Question: at which pressure does the volume per atom of Sr2PtS2O2 (Imm2) reach 18.7 Å³, within 0.1 Å³? Calculations with PBE in SIESTA are used to answer it. The available settings are restricted to 0, 3, 6 and 9 GPa.

The search starts at 0 GPa, which gives 19.4 Å³. So far the result is too high. It is known that pressure lowers the volume per atom. The next setting is therefore 6 GPa, and it yields 18.2 Å³. By a linear estimate through the last two points, the target lies at about 3.5 GPa. The next run uses 3 GPa and yields 18.7 Å³. With this result inside the tolerance of the target, the search is complete.